For KF (rock salt), the band gap should reach 6.85 eV, give or take 0.02 eV. The setting varied is the share of K replaced by Rb, and each run uses r2SCAN in the unnamed code. Runs are available only at the following settings: 0, 16.7, 66.7, 83.3 and 100 %.

The search starts at 0 %, which gives 6.91 eV. A first run at the edge of the range gave too high a value. There is nothing further out to try, so the search moves inward to 16.7 %, which yields 6.80 eV. No setting meets the tolerance. The target of 6.85 eV lies between the results for 0 % and 16.7 %, but neither is close enough. The closest is 16.7 %, with 6.80 eV. A straight line between the two results reaches 6.85 eV at about 9 %.